The target is an ionisation energy of 3.86 eV, within 0.10 eV, and the candidates are 13 films with (110) faces that contain tin. Calculations with PBEsol in VASP are run for one candidate after another. The following table gives the band gap of the candidates, as obtained in earlier calculations.

| candidate | crystal structure | film | band gap (eV) |
|---|---|---|---|
| SnS2(110) | I-42d | 6.1 Å | 1.1 |
| Sn4Pb2Te3Se3(110) | P2/m | 7.6 Å | 0.5 |
| LuAuSn(110) | half-Heusler | 4.6 Å | 0.2 |
| Zr3Sn2O10(110) | – | 7 Å, Sn at the surface | 2.6 |
| TiSnS4(110) | Imma | 10.0 Å | 0.8 |
| SnPb4Se5(110) | I4/mmm | 9.1 Å | 0.5 |
| Hf3Sn3Te2S10(110) | – | 8 Å, Te at the surface | 0.3 |
| GeSnTe2(110) | P4/mmm | 12.2 Å | 0.3 |
| BeSnP2(110) | – | 10 Å, P at the surface | 0.4 |
| ZnSnSbAs(110) | – | 9 Å, As at the surface | 0.3 |
| Mg2Sn(110) | antifluorite | 9.5 Å | 0.3 |
| PtSnS4(110) | Imma | 7.6 Å | 0.5 |
| SnO2(110) | I4_1/amd | 4.3 Å | 1.3 |

In earlier results for films with (110) faces that contain tin, the ionisation energy mostly rises with the band gap, so that a larger band gap goes with a higher ionisation energy. The candidates are chosen accordingly. For the first candidate, Zr3Sn2O10(110), the calculation gives 6.85 eV. The result is above the target. The search therefore moves to a crystal with a smaller band gap, TiSnS4(110) (0.8 eV), which gives 6.20 eV. Since the value is too high, a candidate with a smaller band gap is chosen next. This is LuAuSn(110), whose band gap is 0.2 eV, and its result is 3.89 eV. This crystal is the one that was looked for, so the search ends here.